Task: find the pressure at which ZrAs (P6_3/mmc) has a mean nearest-neighbour distance of 2.619 Å ± 0.005 Å, using r2SCAN in the unnamed code. Calculations are limited to the settings 0, 4, 8 and 16 GPa.

At 0 GPa, the first result is 2.707 Å. The current result is too high. Because pressure usually brings the atoms closer together, the step goes to 8 GPa. It gives 2.657 Å. A straight line through the last two results points to roughly 14.1 GPa. We take 16 GPa, the nearest setting available, and get 2.616 Å. That meets the target 2.619 Å within the tolerance. Search complete after three runs.